# Finding the biaxial strain in the (001) plane at which Ba2TiSnO6 (P4/mmm) reaches the wanted minimum direct gap

Goal: the biaxial strain in the (001) plane at which the minimum direct gap of Ba2TiSnO6 (P4/mmm) reaches 1.77 eV, within 0.01 eV. Calculations with PBEsol in SIESTA 5.4.2 answer this. Before these calculations, all structures had been relaxed with r2SCAN. Runs are possible only at 0, +1, +2 and +3 %.

We start at 0 % and obtain 2.06 eV.

Since the first run, at an extreme setting, came out too high, settings on only one side are left. Next: +1 %, giving 1.97 eV.

A linear estimate from the last two runs puts the target near +3.2 %. We run at +3 %, the closest available setting, and get 1.78 eV.

That lies within tolerance of the target of 1.77 eV. The search ends after three runs.